Selecting from crystals of space group I4_1md by formation energy

The workflow calculates the formation energy of 9 crystals of space group I4_1md, one at a time. It stops when a result lies within 0.0400 eV/atom of -1.2621 eV/atom. The calculations use LDA in VASP. Earlier calculations provide the starting data. The table lists the mean nearest-neighbour distance for each candidate.

```
candidate  mean nearest-neighbour distance (Å)
SiGeO4                                   1.782
MoAs                                     2.525
LaPtSi                                   2.655
PrAlGe                                   2.665
LaTiSi                                   2.724
NdAlGe                                   2.671
TiNbCN                                   2.121
ZrNbCN                                   2.220
TiMoSi                                   2.428
```

The choice of candidates is guided by earlier results for crystals of space group I4_1md. In these, the formation energy is mostly higher when the mean nearest-neighbour distance is larger.

The search begins with PrAlGe, which gives a formation energy of -0.5746 eV/atom.

The target is lower than this result. The next choice is MoAs, whose mean nearest-neighbour distance is smaller, at 2.525 Å. It gives -0.2712 eV/atom.

The result for MoAs does not follow the rule of thumb. It lies further from the target. Other factors besides the mean nearest-neighbour distance matter. Since the value is too high, the next crystal needs a smaller mean nearest-neighbour distance. TiNbCN has a mean nearest-neighbour distance of 2.121 Å. Its calculated value is -1.2778 eV/atom.

This is the crystal the search was looking for. It was found after three runs.